Finding a crystal with a given ionisation energy among films with (0001) faces

Among 8 films with (0001) faces, we look for an ionisation energy of 6.455 eV within 0.080 eV. Candidates are run one after another with PBEsol in ABINIT.

Below, each candidate is listed with its band gap from earlier calculations.

| candidate | crystal structure | film | band gap (eV) |
|---|---|---|---|
| Si3N4(0001) | P6_3/m | 7.3 Å | 1.9 |
| SiO2(0001) | P3_221 | 16.3 Å | 3.8 |
| Al2O3(0001) | R-3c | 13.0 Å | 4.9 |
| Y2O3(0001) | P-3m1 | 17.3 Å | 4.3 |
| Te(0001) | P3_121 | 6.0 Å | 0.5 |
| C(0001) | P6_3/mmc | 14.6 Å, H-capped | 2.3 |
| Al3InO6(0001) | – | 9 Å, In at the surface | 2.1 |
| Ga2O3(0001) | R-3c | 4.5 Å | 2.4 |

Earlier results for films with (0001) faces show that those with a larger band gap mostly have a higher ionisation energy. This guides the choice of candidates.

A first run on SiO2(0001) yields 8.386 eV. With the result too high, we turn to Si3N4(0001), which has a smaller band gap (1.9 eV). Result: 5.817 eV. A straight line through the last two results puts the target at a band gap of about 2.4 eV. Of the candidates left, Ga2O3(0001) comes nearest with 2.4 eV, and it gives 6.210 eV. Of all the crystals tried in three runs, Ga2O3(0001) came closest, at 6.210 eV. The results and the rule guiding the search point to a band gap between 2.4 eV and 3.8 eV for the wanted crystal, yet no untried candidate lies in that window, so the search stops without a match.